Which strain along [010] under uniaxial stress brings the density of AlIn2Se3 (P1) to 4.868 g/cm³, within 0.004 g/cm³? r2SCAN+D3(BJ) calculations in VASP are made at several settings to find out. The available settings are limited to 0, +1.2, +2.4 and +3.6 %.

The run at +3.6 % comes first and gives 4.815 g/cm³. It is known that stretching a crystal usually lowers its density. The value so far being too low, +2.4 % was chosen next and gave 4.841 g/cm³. By a straight line through the two latest values, the target lies at about +1.2 %. At +1.2 %, the nearest setting, the result is 4.868 g/cm³. The value is close enough to the target, so no further run is needed. The search took three runs.